**Uniaxial stress of W3MoS8 (Imm2) as a function of strain along [100] under uniaxial stress**

The question is which strain along [100] under uniaxial stress brings the uniaxial stress of W3MoS8 (Imm2) to -2.943 GPa, with a tolerance of 0.500 GPa. It is answered with MACE-MPA-0+D3(BJ) calculations in MACE. No runs can be made at settings other than -2, -1, +1 and +2 %.

The first run, at +2 %, gives 4.756 GPa. The last result is too high. Given that more stretching needs more tensile stress, the search moves to -1 %. This setting yields -2.646 GPa. The value falls inside the tolerance, which ends the search.